### Tuning the maximum gap near the Fermi level of SiGeN2O (P2_1) by share of N replaced by S

The maximum gap near the Fermi level of SiGeN2O (P2_1) should reach 2.923 eV within 0.400 eV. The share of N replaced by S is varied to find the point. Method: PBEsol, program: VASP 6.6.1. The choice is limited to 0, 8.33, 12.5 and 25 %. Runs at other settings are not possible.

At 25 %, the first calculation gives 1.662 eV. An extreme setting was used for the first run. The value it gave was too low. The search can only move one way from there. 12.5 % came next. It gave 1.727 eV. Right direction, too short a step. Next: 0 %. Result: 3.799 eV. By a straight line through the last two results, the target lies near 5.3 %. 8.33 % is the closest setting available. It yields 1.881 eV. 0 % and 8.33 % are adjacent settings. Their results bracket the target of 2.923 eV. Neither lies within the tolerance. The nearer one is 0 %, giving 3.799 eV. The target would be reached at about 3.8 % on a straight line between them.